At which share of Nb replaced by Ta does the transverse speed of sound of Nb4As3P (C2) reach 2.8 km/s, within 0.1 km/s? This is answered with PET-MAD-S 1.6 calculations in UPET. Possible runs are restricted to the settings 0, 25, 50, 75 and 100 %.

We start at 75 % and obtain 3.0 km/s.

The result lies above the target. To find the direction, a second point is calculated at 100 %. It gives 2.8 km/s. The result falls within the tolerance. No further runs are needed.